At what biaxial strain in the (0001) plane does the volume per atom of LiNbS3 (R3c) reach 18.42 Å³, to within 0.05 Å³? We answer this with calculations using r2SCAN+D3(BJ)-ATM in the unnamed code. The set of available settings is limited to -4.5, -3, -1.5 and 0 %.

The first run, at 0 %, gives 19.15 Å³.

At this stage the value is too high. We know that stretching a crystal usually gives it more volume, so we move to −1.5 % and obtain 18.79 Å³.

A straight line through the last two runs reaches the target at about −3.0 %. The nearest available setting is −3 %, which gives 18.44 Å³.

This result is close enough to the target, so no further runs are needed.